# Maximum zone-centre phonon frequency without LO shift across elemental crystals: a search for a target value

The target is a maximum zone-centre phonon frequency without LO shift of 511 cm⁻¹, with a tolerance of 6 cm⁻¹. We compute candidates from 8 elemental crystals one after the other, using revPBE in SIESTA 5.4.2.

For each candidate, the mean nearest-neighbour distance is known from earlier calculations. The table lists these values.

```
candidate	structure	mean nearest-neighbour distance (Å)
Al	P6_3/mmc	2.8420
Ag	hcp	2.9544
Hf	hcp	3.1504
Si	diamond	2.3852
Ir	hcp	2.7419
Cu	hcp	2.5872
Li	hcp	3.0811
Ti	hcp	2.8956
```

Among elemental crystals, a larger mean nearest-neighbour distance has mostly gone together with a lower maximum zone-centre phonon frequency without LO shift in earlier results, and the search makes use of this. We start with Ti. The calculation gives 172 cm⁻¹. Since the result is too low, we go to a smaller mean nearest-neighbour distance: Si, at 2.3852 Å, gives 511 cm⁻¹. The result lies within the tolerance. We take this crystal as the answer and end the search.